Problem: which of 11 crystals that contain gallium has a band gap of 1.717 eV, within 0.100 eV? The band gap is calculated with G0W0@PBE in VASP, one candidate at a time. Before these calculations, the structures were relaxed with r2SCAN. The mean atomic mass is already known for each candidate and is listed below.

| candidate | mean atomic mass (u) |
|---|---|
| Ga2O3 (R-3c) | 37.5 |
| GaInP2 (P3m1) | 61.6 |
| GaAlP2 (P-4m2) | 39.7 |
| GaTlS2 (I4/mcm) | 84.6 |
| GaAlN2 (P-4m2) | 31.2 |
| GaAlAs2 (P-4m2) | 61.6 |
| GaIn3As2P2 (Pmm2) | 78.2 |
| Ga6SbAs3P2 (Cm) | 68.9 |
| AlGa4As5 (I-4) | 68.0 |
| Al2Ga2As3P (P-4m2) | 56.1 |
| Ga3SbAsP (Imm2) | 72.8 |

Earlier results for crystals that contain gallium show that those with a higher mean atomic mass mostly have a smaller band gap. This guides the choice of the next candidate.

We start with Ga2O3. The result is 4.661 eV. Too high. Next is a crystal with a higher mean atomic mass, namely GaIn3As2P2 (78.2 u), which gives 0.702 eV. From the last two results, a straight line places the target near a mean atomic mass of 67.8 u. Nearest among those left: AlGa4As5 (68.0 u). Result: 1.559 eV. Too low. Next is a crystal with a lower mean atomic mass, namely GaInP2 (61.6 u), which gives 1.410 eV. GaInP2 breaks the rule of thumb: its result is further from the target. Other factors than the mean atomic mass matter here. The search continues. To raise the result, Al2Ga2As3P is taken next, with a lower mean atomic mass of 56.1 u. It gives 1.721 eV. This is the crystal that was looked for. The search took five runs.